Goal: a degree of spin polarisation near the Fermi level of 75 %, within 3 %. Candidates: 10 crystals that contain manganese. Method: vdW-DF-cx in SIESTA, one candidate per run. The crystal structures were relaxed beforehand with PBEsol. The table below gives the mean atomic mass of all candidates. These values are known beforehand.

```
candidate,structure,mean atomic mass (u)
MnAlFe2,Heusler,48.40
Mn2ZnO6,P-31m,30.14
MnCoIr,Imma,102.03
Mn2FeNi3,Pmmm,56.97
Rb2MnAgF6,Fm-3m,44.77
MnCu2SnS4,I-42m,53.62
MnFeCoNi,Pmm2,57.10
Mn2CoGe,F-43m,60.36
Mn2GaCdNi4,R-3m,65.85
MgMn2GaNi4,R-3m,54.83
```

We use a trend from earlier results. In crystals that contain manganese, the degree of spin polarisation near the Fermi level is mostly lower when the mean atomic mass is higher.

1. We start with Rb2MnAgF6. The result is 100 %.
2. Above the target. Next candidate: Mn2FeNi3, with a higher mean atomic mass of 56.97 u. Result: 30 %.
3. A straight line through the last two results reaches the target at a mean atomic mass near 49.13 u. The closest candidate still left is MnAlFe2 (48.40 u), which gives 77 %.

So this is the crystal we were looking for.